There are 9 crystals of space group C222 to choose from. The target is a transverse speed of sound of 2.753 km/s, with a tolerance of 0.020 km/s. The candidates are calculated one after another with PBE in the unnamed plane-wave code.

Earlier calculations provide the mean nearest-neighbour distance of all candidates. These values are listed below.

| candidate | mean nearest-neighbour distance (Å) |
|---|---|
| TiSn3O8 | 2.02 |
| AlGa4InAs6 | 2.50 |
| Zr3HfO8 | 2.08 |
| In6AsP5 | 2.59 |
| WMo2Sn6 | 2.91 |
| Cd6TeSeS4 | 2.61 |
| Zr3TiO8 | 2.02 |
| W2MoSn6 | 2.92 |
| Ti3SnO8 | 1.95 |

Among crystals of space group C222, a larger mean nearest-neighbour distance mostly goes with a lower transverse speed of sound. This is known from earlier results. It helps us choose the next candidate. The first crystal to be calculated is Cd6TeSeS4. It gives 1.794 km/s. The result falls short of the target. The next crystal needs a smaller mean nearest-neighbour distance. Ti3SnO8 fits this with 1.95 Å. Its result is 3.323 km/s. Since the value is too high, the search moves to a larger mean nearest-neighbour distance. The next candidate is AlGa4InAs6, with 2.50 Å. It gives 2.750 km/s. With 2.750 km/s, AlGa4InAs6 is a match. In total, three runs were made.